Target: mean nearest-neighbour distance of S (C2/m) equal to 1.8795 Å (tolerance 0.0007 Å). Varied: pressure. Method: rev-vdW-DF2, VASP. Runs exist for 0, 2, 4 and 8 GPa only. Other settings are not covered.

A first calculation at 0 GPa gives 1.8933 Å. The current value is too high. Since pressure usually brings the atoms closer together, the next setting is 2 GPa, which gives 1.8891 Å.

A straight line through the last two runs reaches the target at about 6.6 GPa. The nearest available setting is 8 GPa, which gives 1.8791 Å. This value meets the target within the tolerance, and the search is finished after three runs.

The following table lists every run described above, in order of execution.

| pressure (GPa) | mean nearest-neighbour distance (Å) |
|---|---|
| 0 | 1.8933 |
| 2 | 1.8891 |
| 8 | 1.8791 |